Selecting from crystals that contain nitrogen by target density

The aim is to find, among 12 crystals that contain nitrogen, one with a density of 6.293 g/cm³, to within 0.400 g/cm³. The density is calculated with PBE in the unnamed plane-wave code, one candidate at a time. The candidates are listed below with their mean atomic mass, which is already known.

| candidate | structure | mean atomic mass (u) |
|---|---|---|
| Ti4SN4O | Cm | 29.56 |
| Zr3Hf3N8 | Imm2 | 65.80 |
| TiWCN | P3m1 | 64.43 |
| VW2N3 | Amm2 | 76.77 |
| HfTaCN | Pmm2 | 96.36 |
| Sc3AlInN5 | R3m | 34.67 |
| Mg4SiSn3N8 | R3m | 37.09 |
| HfW2N3 | I4/mmm | 98.03 |
| In3AsN2 | P3m1 | 74.57 |
| Si2PbN4 | I-42d | 45.63 |
| TiNb2N3 | Immm | 45.95 |
| InN | NiAs type | 64.41 |

In crystals that contain nitrogen, as earlier results show, a higher density mostly accompanies a higher mean atomic mass. The search uses this as a guide.

First comes Mg4SiSn3N8. Its density is 4.540 g/cm³. Below target. Next is TiNb2N3, whose mean atomic mass is higher, at 45.95 u. It returns 7.333 g/cm³. Drawing a straight line through the last two points gives a mean atomic mass of roughly 42.65 u. Nearest among the rest is Si2PbN4 (45.63 u), yielding 6.285 g/cm³. The result is close enough to the target, and the search among crystals stops here.